Here is our question. At which biaxial strain in the (001) plane does the minimum direct gap of ZnSiN2 (P2_1/c) reach 3.473 eV, within 0.005 eV? We answer it with PBE+U calculations in VASP 6.6.1. The crystal structures were relaxed before these calculations. This was done with another method, PBE. Keep in mind that only a few settings are available. They are -1.5, -1, -0.5 and 0 %.

The first run is at 0 %. It gives 3.366 eV.

A result that is too low at the outermost setting leaves only one direction open. The subsequent run therefore used -0.5 %, for which the value was 3.404 eV.

Let us use a straight line through the last two results. It suggests about -1.41 %. The closest setting we can run is -1.5 %. The result there is 3.470 eV.

We have hit the target within the tolerance. The search is over.